Task: find the biaxial strain in the (0001) plane at which the volume per atom of LaYO3 (P-3m1) reaches 15.36 Å³, within 0.04 Å³. Calculations with PET-OMat-S in UPET answer this. Runs are possible only at -3, -1.5, 0, +1.5 and +3 %.

The first run, at 0 %, gives 15.19 Å³. So far the result is too low, and stretching a crystal usually gives it more volume. That points to +1.5 %, which gives 15.36 Å³. Here the search ends, since the result is within the tolerance.